This section looks for one among 14 films with (11-20) faces with an electron affinity of 4.06 eV, within 0.04 eV. Candidates are calculated one at a time with PBEsol in GPAW 26.7.0. For each candidate, the mean nearest-neighbour distance is already known from earlier calculations. The following table gives these values.

```
candidate        crystal structure    film  mean nearest-neighbour distance (Å)
GeSnPbC(11-20)                 R3m   8.1 Å                               2.2947
MgGeN2(11-20)                 P3m1  11.2 Å                               1.8689
Ga2InSb3(11-20)               P3m1   8.8 Å                               2.6686
BaPbS2(11-20)                 R-3m   6.5 Å                               2.9504
GaBSbAs(11-20)                 R3m   3.8 Å                               2.1572
GaInBAs3(11-20)               P3m1   5.8 Å                               2.2538
LiGaTe2(11-20)                 R3m   4.3 Å                               2.5538
AlInSbAs(11-20)                R3m   8.7 Å                               2.5440
AlInO3(11-20)                  R3c   5.2 Å                               1.9156
YNbSN2(11-20)                P-6m2   3.6 Å                               2.0860
Cd2PI(11-20)                  P3m1   6.5 Å                               2.5516
AlAs(11-20)               wurtzite  10.0 Å                               2.4370
Zn2BeS3(11-20)                P3m1   5.5 Å                               2.1577
AlBP2(11-20)                   R3m   7.0 Å                               2.0397
```

Earlier results for films with (11-20) faces show that those with a larger mean nearest-neighbour distance mostly have a smaller electron affinity. This guides the choice. Zn2BeS3(11-20) is the first candidate. Its electron affinity is 3.91 eV. The result is too low. The next candidate is YNbSN2(11-20), with a smaller mean nearest-neighbour distance of 2.0860 Å. It gives 4.75 eV. A linear estimate from the last two results places the target near a mean nearest-neighbour distance of 2.1449 Å. The closest remaining candidate is GaBSbAs(11-20) (2.1572 Å). It gives 4.07 eV. So this crystal meets the target of 4.06 eV. The search stops.